**TiO2 (P4_2/mnm): adjusting strain along [001] under uniaxial stress to reach a chosen volume per atom**

Task for TiO2 (P4_2/mnm): tune the strain along [001] under uniaxial stress until the volume per atom hits 10.681 Å³, within 0.007 Å³. All runs use PBE in SIESTA. We can run the calculations only at -2, -1, 0, +1 and +2 %.

Starting point 0 %. Result: 10.694 Å³. So far the value is too high, and stretching a crystal usually gives it more volume. This points to -2 % as the next setting. It gives 10.624 Å³.

Since the results at -2 % and 0 % bracket the target, we try -1 %, which lies in between, and get 10.660 Å³. No setting meets the target. The neighbouring settings -1 % and 0 % bracket 10.681 Å³, yet both miss the tolerance. 0 % comes closest at 10.694 Å³, and linear interpolation puts the target near -0.4 %.